Density across crystals that contain silver: finding a suitable candidate

Using LDA in SIESTA, we calculate the density of 12 crystals that contain silver one by one until we find a value within 0.20 g/cm³ of 4.79 g/cm³.

Each candidate's mean atomic mass is known beforehand and appears in the table below.

```
candidate        structure  mean atomic mass (u)
Nb2AgRu3              R-3m                    99
Ag3Ir           Cu3Au type                   129
CuAg2Sn               P3m1                    99
LiAlAg2            Heusler                    62
CrAgP2Se6               C2                    70
Ni8Cu2Ag2Sn3Sb      I4/mmm                    81
AlAgSeS                 Cc                    61
InAg5SbO6             P312                    67
YAg              CsCl type                    98
Ni3CuAg2Sn2           Pmm2                    87
NiAgSbCl               R3m                    81
Li2AgPSe4            I-42m                    59
```

In earlier results for crystals that contain silver, candidates with a higher mean atomic mass mostly showed a higher density. That trend guides the selection here.

1. We start with Ni8Cu2Ag2Sn3Sb. It gives 10.12 g/cm³.
2. Since the value is too high, the next choice is Li2AgPSe4, whose mean atomic mass of 59 u is lower. It yields 4.41 g/cm³.
3. The last two results, joined by a straight line, indicate a mean atomic mass of about 60 u. The next candidate is therefore AlAgSeS, whose mean atomic mass of 61 u is closest, and the calculation gives 4.66 g/cm³.

This crystal falls within the tolerance of the target, so the search ends with it.